PbTe (rock salt): finding the strain along [001] under uniaxial stress that gives a chosen volume per atom

Which strain along [001] under uniaxial stress brings the volume per atom of PbTe (rock salt) to 35.60 Å³, within 0.02 Å³? Calculations with PET-MAD-S 1.6, carried out in UPET, settle this. Runs are possible at 0, +0.5, +1 and +1.5 % and at no other setting.

At 0 %, the calculation yields 35.15 Å³.

The value so far is too low. It is known that stretching a crystal usually gives it more volume. The next setting is therefore +0.5 %, on the side this points to. It gives 35.29 Å³.

A linear estimate from the last two runs puts the target near +1.61 %. We run at +1.5 %, the closest available setting, and obtain 35.61 Å³.

The result falls within the tolerance around the target. The search is complete after three runs.